### Finding a chosen substitution energy among point defects in crystals that contain tin

Which of 14 point defects in crystals that contain tin has a substitution energy of −1.0 eV, within 0.2 eV? The substitution energy is calculated for one candidate at a time. The calculations use r2SCAN in the unnamed plane-wave code. The table below shows the change in volume per atom for each candidate. These values come from earlier calculations.

| candidate | crystal structure | defect | change in volume (%) |
|---|---|---|---|
| ZnCuAgSnSe4 | I-4 | Ge-doped, cell of 32 atoms | −1.37 |
| Ge3SnC4 | Pm | Al-doped, cell of 32 atoms | 0.16 |
| BeSnAs2 | I-42d | Ge-doped, cell of 32 atoms | −1.35 |
| CoCuSn4 | P4/mmm | Fe-doped, cell of 24 atoms | −1.89 |
| ZnCuAgSnTe4 | I-4 | Au-doped, cell of 40 atoms | −0.08 |
| Si5Sn3 | R3m | Al-doped, cell of 32 atoms | −1.16 |
| GeSnO4 | P2/c | Cl-doped, cell of 24 atoms | 7.67 |
| Y2Al3SiSn | Cm | Sb-doped, cell of 28 atoms | 0.00 |
| MgSnO3 | R-3 | Cu-doped, cell of 40 atoms | 0.03 |
| Si3Ge3Sn2C2 | Cm | Ga-doped, cell of 30 atoms | −1.97 |
| Ba5Ga5Sn | P-6m2 | Al-doped, cell of 44 atoms | 0.09 |
| Sr4SnO6 | R-3c | Pb-doped, cell of 44 atoms | 0.96 |
| GeSn6C5 | P3m1 | P-doped, cell of 36 atoms | −1.99 |
| GeSn2C | Cm | Ga-doped, cell of 36 atoms | −1.56 |

The choice is guided by earlier results. In point defects in crystals that contain tin, the change in volume per atom and the substitution energy mostly rise together. A larger change in volume per atom points to a higher substitution energy.

The search begins with Cu-doped MgSnO3. The substitution energy is 5.5 eV. The result is above the target. A crystal with a smaller change in volume per atom is needed. P-doped GeSn6C5 has a change in volume per atom of −1.99 %, and it gives −1.1 eV. This crystal meets the target of −1.0 eV. The search is complete.